This entry follows a search among 11 crystals of space group P-3m1 for a longitudinal speed of sound of 9.7 km/s, to within 0.1 km/s. Each candidate was calculated in turn with PET-OMAD-S in UPET. The mean atomic mass of every candidate is already known and is listed below.

| candidate | mean atomic mass (u) |
|---|---|
| SrMg2Si2 | 38 |
| CdPb2S3 | 104 |
| CaMg2Bi2 | 101 |
| BaAl2C2 | 43 |
| CdPb2Te3 | 152 |
| NaAgCl2 | 50 |
| La2SeO2 | 78 |
| Cs3Br2Cl | 99 |
| HfMo2N3 | 69 |
| CdPb2Se3 | 127 |
| Al2GaN3 | 28 |

Earlier results for crystals of space group P-3m1 show that those with a higher mean atomic mass mostly have a lower longitudinal speed of sound. This guides the choice of the next candidate.

A first calculation for HfMo2N3 yields a longitudinal speed of sound of 6.5 km/s. Below the target, so the search turns to a lower mean atomic mass. For Al2GaN3, with a mean atomic mass of 28 u, the result is 9.7 km/s. That settles it. This crystal is the one looked for, after two runs in total.